The search seeks, among 11 crystals of two elements, one with a density of 2.273 g/cm³ to within 0.400 g/cm³, calculating each candidate in turn with PBE in VASP 6.6.1. Known values of mean atomic mass for the candidates are as follows.

```
candidate,mean atomic mass (u)
AlFe3 (Cu3Au type),48.63
CrMo2 (P-3m1),81.30
TcN (NiAs type),55.50
AlRh (P3m1),64.95
Si9C (I-4),26.48
Cu5Sn3 (P-6m2),84.23
Pd5Pt (Pmmm),121.20
TaIr3 (Cu3Au type),189.40
TaC (P3m1),96.48
Si2Sn (P-3m1),58.29
SiO2 (P3_121),20.03
```

For crystals of two elements, earlier results indicate that the density mostly rises with the mean atomic mass: a higher mean atomic mass usually means a higher density. This informs the selection.

For CrMo2, the first candidate, the density comes out as 9.077 g/cm³. To lower the result, SiO2, with a lower mean atomic mass of 20.03 u, is calculated next: 2.476 g/cm³. The search ends here, as this crystal fulfils the requirement.